Calculations with PET-OMAD-S in UPET 0.3.1 are used to find out which share of Al replaced by Ga brings the volume per atom of Al2AsP (Pmn2_1) to 21.50 Å³, to within 0.01 Å³. It should be kept in mind that runs are possible only at 0, 25, 50, 75 and 100 %.

At 25 %, the first calculation gives 21.57 Å³.

So far the value is too high, and one run cannot tell which way to go. The second run, at 50 %, gives 21.50 Å³. The result is within the tolerance, so the search is complete after two runs.